Among 12 crystals that contain germanium, we want one with a volume per atom of 25.905 Å³, accepting a deviation of up to 0.600 Å³. The candidates are run one by one with r2SCAN+rVV10 in VASP.

The mean atomic mass is already known for each candidate and is listed in the table below.

| candidate | structure | mean atomic mass (u) |
|---|---|---|
| Ge2OF2 | C2/m | 40 |
| Ni3Ge | Cu3Au type | 62 |
| SiGe8C | Imm2 | 62 |
| Ge2TeSe | Pmn2_1 | 88 |
| Ge4Se3S | Cc | 70 |
| Si3GeC4 | Pmm2 | 26 |
| GeC | zinc blende | 42 |
| Ge2BiSbS5 | P3m1 | 71 |
| GeSe | rock salt | 76 |
| Ge2Bi2Se5 | P-3m1 | 106 |
| Ge2As2Te5 | P-3m1 | 104 |
| GeO | Cmce | 44 |

Within crystals that contain germanium, earlier results link a higher mean atomic mass to a larger volume per atom in most cases. This relation shapes the choice of candidates.

A first run for GeC yields 12.040 Å³. Too low. We therefore moved to a higher mean atomic mass and took Ge2As2Te5, with 104 u. It yields 27.491 Å³. Since the value is too high, we picked Ge2TeSe, which has a lower mean atomic mass of 88 u. The result is 26.160 Å³. The result lies close enough to 25.905 Å³, which makes this crystal the one we wanted. The search ended after three runs.